We want to know at what biaxial strain in the (001) plane the density of Si2Sn (I-4m2) comes to 4.003 g/cm³, give or take 0.005 g/cm³. To find out, we run PET-OMAD-S in UPET 0.3.1. Runs can only be done at the following settings: -2.25, -1.5, -0.75 and 0 %.

Our starting point is 0 %, with a result of 3.971 g/cm³. A value that is too low has to be corrected, and because stretching a crystal usually lowers its density, the correction means going to -1.5 %. That run gives 4.032 g/cm³. A straight line through the last two runs reaches the target at about -0.79 %. The nearest setting available is -0.75 %, which gives 4.001 g/cm³. That falls within the tolerance, so the search is finished.